For WS2 (P6_3/mmc), which number of layers gives a band gap of 1.63 eV within 0.04 eV? Calculations with HSE06@PBE in GPAW answer this. The crystal structures were relaxed beforehand with r2SCAN+D3(BJ). Results can be obtained only for 1, 2, 3 and 4 layers.

First run, at 2 layers: 1.98 eV. That is too high. One run does not show which way to go, so a second run is made at 3 layers. It gives 1.74 eV. Moving the right way, but not yet there. Next run: 4 layers. It gives 1.65 eV. The target was 1.63 eV. This result is within the tolerance, so the search stops.

Table of all runs, in the order performed:

```
layers  band gap (eV)
2                1.98
3                1.74
4                1.65
```